## How to screen crystals of three elements for a target minimum direct gap

In this example, the question is which of 13 crystals of three elements has a minimum direct gap of 4.048 eV, within 0.100 eV. We calculate the minimum direct gap for one candidate at a time, using LDA in VASP.

From earlier calculations we already know the volume per atom of each candidate. The table lists them.

```
candidate     structure  volume per atom (Å³)
NiSi3P4           I-42m                17.029
HfNF       half-Heusler                10.810
BaCa2Bi2          P-3m1                38.090
MgTiN2            I-42d                12.107
Al2GaSb3           Imm2                28.480
Ga4AsP3             R3m                20.221
NaLuS2             R-3m                20.297
Ag2ICl             R-3m                22.419
Zn2SeS              R3m                20.147
Sc3In2N5           Immm                11.484
ZnSnO2             P4mm                16.055
Hf3SnO8           P-43m                10.629
Al5GaN6          P4/mmm                 8.298
```

For crystals of three elements, earlier results show a common pattern: when the volume per atom is larger, the minimum direct gap is mostly smaller. Let's use that to pick candidates.

As a first try, Sc3In2N5 gives 0.969 eV. This is too low, so a crystal with a smaller volume per atom is taken next: Hf3SnO8, with 10.629 Å³. It gives 4.085 eV. Here we have found the crystal we wanted, after two runs.